A lattice parameter a of 6.356 Å, within 0.002 Å, was sought for Co3PdSi4 (R3) by varying the share of Si replaced by Ga. All runs were performed with PBEsol in the unnamed code. Calculations can be performed only at the following settings: 0, 6.25, 12.5 and 25 %.

The first run, at 0 %, gave 6.323 Å.

Since the first run, at the outermost setting, gave too low a value, only one direction was left open. Accordingly, 12.5 % was examined next, and 6.339 Å was obtained.

According to a straight line through the two latest results, the target lies at about 25.8 %. At 25 %, the nearest possible setting, 6.357 Å was obtained.

This result is within the tolerance, so the search was concluded.